The search covers 13 crystals that contain selenium and seeks an effective hole mass of 0.70 mₑ, within 0.04 mₑ, using r2SCAN in the unnamed code for one candidate after another.

The table below lists the band gap for each candidate, taken from earlier calculations.

| candidate | band gap (eV) |
|---|---|
| Cd3TeSeS (Cm) | 0.991 |
| Na3NbSe4 (I-43m) | 1.581 |
| Ca2Zn3Te3Se2 (R3m) | 0.994 |
| Zn2AlAgSe2S2 (Fmm2) | 1.984 |
| Li2HgSiSe4 (I-42m) | 1.599 |
| ZnCd3Te2Se2 (Fmm2) | 0.990 |
| Cd3SeS2 (Imm2) | 1.304 |
| CaCu2SiSeS3 (Cm) | 1.834 |
| Ge3Se4O2 (P1) | 1.663 |
| MgCd3Se2S2 (Cmm2) | 1.741 |
| Zn3Al3Sb2AsSe3 (Cm) | 1.037 |
| La2HSeSF (P3m1) | 2.317 |
| ZnPb2Se2S (I-4m2) | 0.823 |

In earlier results for crystals that contain selenium, the effective hole mass is mostly larger when the band gap is larger. The candidates are chosen with this in mind.

A calculation for Cd3SeS2, the first candidate, gives an effective hole mass of 0.33 mₑ. That is too low, so the next candidate has a larger band gap: MgCd3Se2S2, with a band gap of 1.741 eV. It gives 0.40 mₑ. Since the value lies below the target, the search picks Zn2AlAgSe2S2, whose band gap of 1.984 eV is larger. It gives 0.93 mₑ. A straight line through the last two results puts the target at a band gap of about 1.879 eV. Among the remaining candidates, CaCu2SiSeS3 comes nearest (1.834 eV) and gives 0.73 mₑ. The crystal therefore fits the target, which ends the search.